The biaxial strain in the (0001) plane at which Ga3AlAs4 (P3m1) reaches a target volume per atom

The aim here is to find the biaxial strain in the (0001) plane that gives Ga3AlAs4 (P3m1) a volume per atom of 23.37 Å³ within 0.03 Å³. All calculations were done with PBEsol in GPAW. Only 0, +0.5, +1 and +1.5 % can be used as settings.

Starting at 0 %, I obtain 23.00 Å³. I found the value to be too low. As stretching a crystal usually gives it more volume, the next setting to try was +0.5 %, and it gave 23.18 Å³. A linear estimate from the last two points gives about +1.03 %, so I chose the nearest available setting, +1 %. This yields 23.36 Å³. This is within the tolerance of the target, so I stopped the search here.